The question here is the pressure at which Sr2HfSnO6 (C2/m) attains a lattice parameter a of 9.868 Å, within 0.010 Å, and it is answered by calculations with PBE in CP2K. Runs could be performed at 0, 4, 8 and 12 GPa and at no other settings.

To begin with, a run at 0 GPa gives 10.036 Å.

The value so far was too high. Since pressure usually shortens the lattice parameters, the next run moved to 8 GPa, which gave 9.868 Å.

Since this is within the tolerance of the target value, the search was complete after two runs.